## Finding the pressure that gives CdTe (wurtzite) the wanted Poisson's ratio

Using PBEsol in VASP, I searched for the pressure at which the Poisson's ratio of CdTe (wurtzite) equals 0.36, within a tolerance of 0.01. Please keep in mind that the runs are restricted to 0, 1.5, 3 and 4.5 GPa.

The first run, at 3 GPa, gave 0.40. Since the value was too high and the direction was not yet known, I made a second run at 4.5 GPa, obtaining 0.42.

A linear estimate from the last two runs places the target at about 0.0 GPa. I ran the nearest available setting, 0 GPa, and obtained 0.35. With this result the target is met within the tolerance, after three runs.

The runs described above are listed below in the order in which they were made.

```json
[
  {"pressure (GPa)": 3, "Poisson's ratio": 0.40},
  {"pressure (GPa)": 4.5, "Poisson's ratio": 0.42},
  {"pressure (GPa)": 0, "Poisson's ratio": 0.35}
]
```